Among 10 films with (10-11) faces, we look for one whose band gap comes to 2.32 eV, allowing 0.10 eV either way. We calculate the band gap with r2SCAN in the unnamed code, one crystal at a time. The table below lists the mean nearest-neighbour distance of each candidate, known from earlier calculations.

\begin{tabular}{lrrr}
\hline
candidate & crystal structure & film & mean nearest-neighbour distance (Å) \\
\hline
Zr13Ti2O10(10-11) & – & 12 Å, Ti at the surface & 2.168 \\
MgGeO3(10-11) & R-3 & 8.2 Å & 1.847 \\
Os(10-11) & hcp & 12.5 Å & 2.618 \\
FeSn(10-11) & P6/mmm & 8.4 Å & 2.592 \\
ZrGe2O6(10-11) & – & 12 Å, O at the surface & 1.869 \\
TiB2(10-11) & P6/mmm & 10.1 Å & 1.924 \\
TiZnO3(10-11) & R-3 & 8.4 Å & 1.856 \\
Zr2Ge4SeO11(10-11) & – & 12 Å, Se at the surface & 1.898 \\
GeO2(10-11) & P3\_121 & 6.9 Å & 1.707 \\
CoAs2O6(10-11) & P-31m & 9.1 Å & 1.817 \\
\hline
\end{tabular}

When we choose among the candidates, a pattern from earlier results helps. In films with (10-11) faces, those with a larger mean nearest-neighbour distance mostly have a smaller band gap.

We start with FeSn(10-11), whose band gap comes out as 0.00 eV. Since the value is too low, a crystal with a smaller mean nearest-neighbour distance is chosen next. This is Zr13Ti2O10(10-11), with 2.168 Å, and it gives 0.00 eV. Too low. So the next pick has a smaller mean nearest-neighbour distance. GeO2(10-11), with 1.707 Å, gives 2.27 eV. This falls within the tolerance, so the search is complete after three runs, and this crystal is our answer.